Sought: which of 11 crystals of three elements has a band gap of 4.810 eV, within 0.300 eV. The band gap is calculated with PBE0 in the unnamed code, one candidate at a time. A separate r2SCAN relaxation preceded these calculations.

The candidates, with their known mean atomic mass:

```
candidate	structure	mean atomic mass (u)
Cd5Se2S3	R3m	81.6
Al2AsN	Cm	35.7
LuAlO3	R-3c	50.0
Ga2In3As5	Imm2	85.9
MgZnO2	R-3m	30.4
NbAlO4	Cmc2_1	30.6
Sn9Pb3O16	C222	69.5
In5Sb2P3	R3m	91.1
MgBe3O4	I-42m	14.4
Zr3GeO8	Pmmm	39.5
AlInO3	R-3c	38.0
```

Earlier results for crystals of three elements show that those with a higher mean atomic mass mostly have a smaller band gap. This was used to guide the choice.

1. For Sn9Pb3O16, taken first, the band gap is 1.692 eV.
2. The result is too low, so a crystal with a lower mean atomic mass is taken next: AlInO3, with 38.0 u. It gives 4.501 eV.
3. A straight line through the last two points meets the target at a mean atomic mass of about 34.5 u. Al2AsN is taken as nearest, at 35.7 u, and gives 2.897 eV.
4. The result for Al2AsN moved away from the target, against the rule of thumb. So the mean atomic mass is not all that counts. The search continues. To bring the result up, MgBe3O4 is calculated next, with a lower mean atomic mass of 14.4 u. It gives 8.457 eV.
5. The last two results, joined by a straight line, point to a mean atomic mass of about 28.4 u. Nearest among those left is MgZnO2 (30.4 u), which gives 4.838 eV.

With this, a crystal matching the target of 4.810 eV is identified. The search ends here.